Let us ask at what share of Si replaced by Pb the lattice parameter b of SiGeSn2 (P-4m2) equals 6.50 Å, allowing a tolerance of 0.02 Å. The answer comes from calculations with PET-OMat-S, made in UPET 0.3.1. We are restricted to the settings 0, 33.3, 66.7 and 100 %, since these are the only ones for which calculations can be run.

At 66.7 %, the starting point, the result is 6.42 Å.

The result falls short of the target. One run cannot show the direction, so we try 100 % as well and obtain 6.51 Å.

With this result inside the tolerance, the search is complete. It took two runs.

Between the runs, interpolation puts the point where the value is exactly 6.50 Å at about 96.3 %.